## A target band gap among crystals of space group Cm

Using r2SCAN in VASP 6.6.1, we calculate the band gap of 14 crystals of space group Cm one at a time until one reaches 4.207 eV, within 0.100 eV. We begin from the formation energies obtained in earlier calculations, shown for each candidate in the table that follows.

| candidate | formation energy (eV/atom) |
|---|---|
| Zr2Ti2SeS7 | -1.608 |
| WMo2Si5Ge | -0.333 |
| InB5Sb5As | 0.365 |
| Al2InBi2As | -0.164 |
| NaLiY2Se4 | -1.962 |
| Ge7Te3Se3S | -0.087 |
| VW3N5 | -0.547 |
| LaLu3Y2O9 | -3.816 |
| Y2ScAl8InN12 | -1.577 |
| Pb6Te3Se2S | -0.580 |
| MgZnCd3Te5 | -0.656 |
| ZrSnPb2O6 | -2.193 |
| W2Si3Ge | -0.179 |
| Ga4AsN3 | -0.306 |

For crystals of space group Cm, earlier results indicate that the formation energy and the band gap mostly move in opposite directions, with a higher formation energy going with a smaller band gap. We let this guide the search. We start with ZrSnPb2O6 and obtain a band gap of 3.059 eV. As this falls short, the next choice is LaLu3Y2O9, whose formation energy of -3.816 eV/atom is lower, and its result is 4.244 eV. We have therefore found the crystal in question and can stop here.